The target is a lattice parameter a of 3.8772 Å ± 0.0040 Å for LaTi2BiO6 (P4/mmm). The pressure is varied, and each setting is evaluated with PET-OMat-S in UPET 0.3.1. The runs are restricted to the settings 0, 4, 8 and 12 GPa.

The first run, at 0 GPa, gave 3.9529 Å. It is known that pressure usually shortens the lattice parameters. Because the current value is too high, 4 GPa was chosen next, and it yielded 3.9265 Å. A linear estimate from the last two results places the target near 11.5 GPa. The closest available setting is 12 GPa, which gave 3.8784 Å. The required value of 3.8772 Å is reproduced within the tolerance. No further settings were tried.